**A search among gallium-doped crystals that contain carbon for a given change in volume per atom**

Among 10 gallium-doped crystals that contain carbon, one with a change in volume per atom of 1.865 %, within 0.080 %, is sought. Calculations with SevenNet-0 in SevenNet are run one candidate at a time.

For each candidate, earlier calculations provide the distance to the site's neighbours. These values are given in the table.

```
candidate  crystal structure                                                               defect  mean distance to neighbours (Å)
Si5GeC4                   Cm                                           Ga-doped, cell of 30 atoms                            2.004
Si4SnC5                  R3m                                           Ga-doped, cell of 30 atoms                            2.048
WSiC2                   P3m1                                           Ga-doped, cell of 32 atoms                            1.995
Si6GeC                   R3m                                           Ga-doped, cell of 32 atoms                            2.307
Ti5Al2C3                R-3m                                           Ga-doped, cell of 40 atoms                            2.979
Cr2AlC              P6_3/mmc                                           Ga-doped, cell of 32 atoms                            2.754
MgCdC2O6                 R-3                                           Ga-doped, cell of 40 atoms                            2.035
Si4GeSnC4                I-4                                           Ga-doped, cell of 40 atoms                            2.345
Si3GeSnC3               P3m1                                           Ga-doped, cell of 32 atoms                            2.410
C                    diamond  Ga-doped, +0.5% biaxial strain in the (111) plane, cell of 32 atoms                            1.878
```

For gallium-doped crystals that contain carbon, earlier results link the distance to the site's neighbours and the change in volume per atom. A larger distance to the site's neighbours mostly means a smaller change in volume per atom. The choice of candidates follows this rule.

First, Ga-doped Si3GeSnC3 is calculated. The result is -0.674 %.

Since the value is too low, we move to a smaller distance to the site's neighbours. The candidate is Ga-doped C (1.878 Å), which gives 1.814 %.

This matches the target of 1.865 %. The search stops with this crystal.